# The biaxial strain in the (110) plane that gives KMgP (P4/nmm) a chosen volume per atom

The question here is at which biaxial strain in the (110) plane the volume per atom of KMgP (P4/nmm) reaches 23.9 Å³, within 0.1 Å³. It is answered with PBEsol calculations in the unnamed code. Calculations for this entry are available only at -4.5, -3, -1.5 and 0 %.

The search begins at 0 %, where the result is 24.5 Å³. Given that stretching a crystal usually gives it more volume, a result that is too high calls for a move toward -1.5 %. The run there gives 23.9 Å³. This meets the target of 23.9 Å³ within the tolerance, and the search is complete.